**Worked example: finding the pressure at which AuSn (NiAs type) reaches a chosen density**

Let us find the pressure at which AuSn (NiAs type) reaches a density of 11.526 g/cm³, to within 0.040 g/cm³. We try settings one at a time, calculating each with MACE at the MACE-MPA-0 level. Keep in mind that results can be obtained for 0, 2, 4 and 6 GPa only, so those are the settings we can check.

As a starting point we take 0 GPa, which gives 10.991 g/cm³.

With the result too low, we use a piece of physics: pressure raises the density. That puts the next setting at 4 GPa, and the calculation gives 11.521 g/cm³.

That is close enough to the target of 11.526 g/cm³, and we can stop.